The aim was to find the share of Se replaced by S at which the lattice parameter a of PtSe2 (CdI2 type) reached 3.64 Å, within 0.01 Å. Calculations with r2SCAN+D3(BJ) in VASP 6.6.1 were used. Runs were possible only at 0, 25, 50, 75 and 100 %.

At 100 %, the first run gave 3.55 Å. Since the opening run sat at the edge of the available settings and came out too low, only one direction was left to search. 50 % followed and returned 3.64 Å. The tolerance was met at this point, and the search for 3.64 Å was complete.